Which of 14 films with (100) faces has a band gap of 1.63 eV, to within 0.20 eV? To answer this, candidates are calculated one after another with r2SCAN in the unnamed code. The mean nearest-neighbour distance of each candidate is known from earlier calculations and is listed below.

| candidate | crystal structure | film | mean nearest-neighbour distance (Å) |
|---|---|---|---|
| Hf2Ti2SeO7(100) | – | 12 Å, Se at the surface | 1.9556 |
| AlAg8(100) | I4/mmm | 17.1 Å | 2.8213 |
| Ti2MoGe2(100) | P4/mbm | 13.2 Å | 2.5597 |
| KLaTiO4(100) | P4/nmm | 3.8 Å | 2.0636 |
| SiO2(100) | rutile | 8.5 Å | 1.7260 |
| CoCuGe2(100) | Pmn2_1 | 5.2 Å | 2.3017 |
| ZrGeO4(100) | C2/m | 5.6 Å | 1.8711 |
| LaBC(100) | I4mm | 9.9 Å | 1.8039 |
| YCu2Si2(100) | I4/mmm | 7.9 Å | 2.4588 |
| ZnCd2Se2S(100) | I-4m2 | 6.3 Å | 2.4718 |
| NiRuSiSn(100) | Pmn2_1 | 5.5 Å | 2.3355 |
| GaInSb2(100) | Pmn2_1 | 8.9 Å | 2.6926 |
| LaCu2Si2(100) | I4/mmm | 6.2 Å | 2.5225 |
| ThSO(100) | P4/nmm | 5.9 Å | 2.4741 |

Among films with (100) faces, a larger mean nearest-neighbour distance has in earlier results mostly gone with a smaller band gap, and the selection is guided accordingly.

Starting with SiO2(100), one obtains a band gap of 5.62 eV. The value is above the target. A larger mean nearest-neighbour distance is therefore sought, and YCu2Si2(100) (2.4588 Å) is calculated next, giving 0.00 eV. According to a linear estimate based on the last two results, the target corresponds to a mean nearest-neighbour distance of about 2.2463 Å. CoCuGe2(100), at 2.3017 Å, is the closest candidate remaining and gives 0.00 eV. The value is below the target. A smaller mean nearest-neighbour distance is therefore sought, and Hf2Ti2SeO7(100) (1.9556 Å) is calculated next, giving 1.51 eV. This result matches the target within the tolerance, so the crystal is the one being looked for. The search required four runs.